Finding the pressure that gives MgB2 (P6/mmm) a chosen Fermi velocity

Here the pressure serves as the setting to be tuned. The goal is a Fermi velocity of 8.46 ×10⁵ m/s for MgB2 (P6/mmm), within 0.01 ×10⁵ m/s, as calculated with PW91 in VASP. Only the settings 0, 3, 6 and 9 GPa are accessible in the calculations.

The search begins at 3 GPa, which gives 8.35 ×10⁵ m/s. The value falls short of the target. A second setting, 6 GPa, is tried to see how the result responds. It gives 8.40 ×10⁵ m/s.

Drawing a straight line through the last two points places the target near 9.6 GPa. At 9 GPa, the nearest setting, the result is 8.45 ×10⁵ m/s. The target was 8.46 ×10⁵ m/s, and this result lies within the tolerance. The search therefore ends.